**The minimum direct gap across crystals of three elements and the search for a target value**

We search 12 crystals of three elements for a minimum direct gap of 3.700 eV. The tolerance is 0.100 eV. Candidates are calculated one at a time with PBE in FLEUR. The candidates and their known mean atomic mass:

```
candidate  structure  mean atomic mass (u)
LiBiO3          R-3c                    53
LaH2Cl        P6/mmm                    44
Ag2BrF        P4/nmm                    79
Mg4CdO5         I4/m                    29
BaSrF4        P4/mmm                    50
Al2AsP           R3m                    40
KBiTe2          R-3m                   126
AlAgTe2        I-42d                    98
SrZrO3        I4/mcm                    45
MgCd2Te3        P3m1                   105
CuRhO2          R-3m                    50
K3BrCl2        P-3m1                    45
```

Among crystals of three elements, a higher mean atomic mass mostly goes with a smaller minimum direct gap. Earlier results show this. It guides which candidate to try next.

First candidate: KBiTe2, with a minimum direct gap of 1.227 eV. The last result is too low. So the next candidate has a lower mean atomic mass: Ag2BrF, at 79 u. It gives 1.695 eV. We are below the target. We pick a crystal with a lower mean atomic mass. That is SrZrO3, with 45 u, and it gives 3.715 eV. That crystal meets the target of 3.700 eV. The search ends after three runs.